Here's a search through 13 crystals of space group R-3m for a minimum direct gap of 2.076 eV (tolerance 0.100 eV). Each minimum direct gap is an LDA calculation in SIESTA 5.4.2, done one candidate at a time.

For each candidate, the mean nearest-neighbour distance is already available from earlier calculations:

```
candidate  mean nearest-neighbour distance (Å)
BS                                        1.82
GeBi2Te4                                  3.02
CdCN2                                     1.52
SnBi2Te4                                  3.09
NaAlO2                                    2.02
NaScS2                                    2.61
TlBiTe2                                   3.18
KBiS2                                     2.91
AgBiO2                                    2.11
NaNbN2                                    2.18
HfIN                                      2.42
NaInSe2                                   2.80
MgZnSe2                                   2.66
```

What helps here is that, in earlier results for crystals of space group R-3m, a larger mean nearest-neighbour distance has mostly come with a smaller minimum direct gap. So the mean nearest-neighbour distance can guide which one to check.

1. First up: NaInSe2, with a minimum direct gap of 1.238 eV.
2. That's too low, so next is a crystal with a smaller mean nearest-neighbour distance: HfIN, at 2.42 Å. It gives 2.051 eV.

This one meets the target of 2.076 eV, so the search ends here after two runs.